### Screening of crystals of three elements for a target maximum atomic spin moment

The question was which of 10 crystals of three elements would reach a maximum atomic spin moment of 1.97 μB, to within 0.03 μB. To answer it, the maximum atomic spin moment was calculated for one candidate after another with rSCAN, using GPAW 26.7.0. The atomic positions and cell shapes came from an earlier relaxation with PBE.

From earlier calculations, the density of states near the Fermi level of every candidate was already known. These values are listed below.

| candidate | structure | DOS within 0.2 eV of the Fermi level (states/eV per atom) |
|---|---|---|
| MnCoB2 | Amm2 | 0.537 |
| Hf2CrN3 | P-3m1 | 0.286 |
| LaCo2As2 | I4/mmm | 0.557 |
| Co3Ni2Ag | P-3m1 | 0.981 |
| CoNiCu2 | P3m1 | 0.712 |
| Mn3FeSi4 | R3 | 0.365 |
| FeCoB2 | Amm2 | 0.554 |
| Cr2AsP | P-6m2 | 0.533 |
| Co3Ni2Cu | P-3m1 | 0.875 |
| TiCr2Ge6 | C222 | 0.433 |

Earlier results showed a trend for crystals of three elements: those with a higher density of states near the Fermi level mostly had a smaller maximum atomic spin moment. This guided which candidate was tried. The first calculation was for MnCoB2, and the result was 2.31 μB. This was too high, so a crystal with a higher density of states near the Fermi level was chosen next: CoNiCu2, whose density of states near the Fermi level was 0.712 states/eV per atom. It gave 1.98 μB. This was the crystal that was being looked for, so the search ended.